This search aims to identify, among 11 films that contain titanium, one whose minimum direct gap equals 3.303 eV within 0.100 eV. The minimum direct gap of each candidate is computed individually with PBE in the unnamed plane-wave code. For each candidate, the mean nearest-neighbour distance has already been calculated. The values are as follows.

```
candidate            crystal structure                    film  mean nearest-neighbour distance (Å)
TiNbO4(100)                    P-42_1m                   9.5 Å                                 1.90
CaTiTeO2(11-20)                   P3m1                   5.5 Å                                 2.12
TiZnO3(010)                     Pna2_1                   5.1 Å                                 1.86
TiS2(100)                       Pca2_1                  12.2 Å                                 2.34
SrTiO3(100)                     I4/mcm                  11.1 Å                                 2.00
HfTiO4(010)                       P2/c                  11.2 Å                                 1.89
Mg2TiGeO6(0001)                      –  9 Å, Ge at the surface                                 1.84
TiSiO4(100)                       Cmmm                   6.3 Å                                 1.76
Sr3Ca3Ti6S4O14(100)                  –   8 Å, S at the surface                                 2.08
Mg2TiSnO6(0001)                      –  9 Å, Sn at the surface                                 1.91
Sr2ZrTiO6(100)                    I4/m                  11.4 Å                                 2.06
```

Among films that contain titanium, earlier results indicate that a larger mean nearest-neighbour distance mostly goes with a smaller minimum direct gap. The search uses this as a guide.

The first calculation concerns Mg2TiGeO6(0001). Its minimum direct gap comes out at 3.482 eV. The result lies above the target. Moving to a larger mean nearest-neighbour distance, the next candidate is HfTiO4(010) (1.89 Å), which gives 3.300 eV. After two runs, HfTiO4(010) is found to meet the target, with 3.300 eV.